We seek the pressure at which AlBiO3 (cubic perovskite) has a lattice parameter a of 3.7579 Å, within 0.0030 Å. The calculations use r2SCAN in the unnamed plane-wave code. We can run the calculation at 0, 2.5, 5 and 10 GPa, and at no other setting.

A run at 2.5 GPa comes first. It returns 3.7428 Å. The value so far is too low. We know that pressure usually shortens the lattice parameters. The next setting is therefore 0 GPa. It gives 3.7572 Å. This is within the tolerance. The search ends.